At which pressure does the lattice parameter c of Al2CdS4 (I-4) reach 9.8448 Å, within 0.0200 Å? Calculations with PBEsol in VASP 6.6.1 are used to find out. Runs can be done only at 0, 2, 4 and 6 GPa, and at no other settings.

The search opens with a run at 4 GPa. The result is 9.9148 Å.

So far the result is too high, and pressure usually shortens the lattice parameters. That points to 6 GPa, and the run there gives 9.8338 Å.

This is close enough to 9.8448 Å, and the search ends.